Which of the 8 crystals of space group P3m1 has an effective hole mass of 0.25 mₑ, within 0.01 mₑ? To answer this, candidates were calculated one after another with PBE+D4 in CP2K.

Values of band gap for each candidate, taken from earlier calculations, are listed below.

\begin{tabular}{lr}
\hline
candidate & band gap (eV) \\
\hline
Cu2AuI3 & 0.450 \\
Al2SbAs & 0.337 \\
Al4TeSe2S & 0.637 \\
AlGaTeSe & 0.505 \\
AlBN2 & 4.306 \\
Al2InSb2As & 0.321 \\
Zn3HgSe2S2 & 0.725 \\
ZnCd5Se3S3 & 0.635 \\
\hline
\end{tabular}

The selection relied on a trend seen in earlier results for crystals of space group P3m1, in which a larger band gap usually accompanies a larger effective hole mass.

The search started with Al2InSb2As, yielding 0.10 mₑ.

The result lies below the target. The next candidate, Zn3HgSe2S2, has a larger band gap (0.725 eV) and gave 0.25 mₑ.

As the value lies within the tolerance, this is the crystal sought, found after two runs.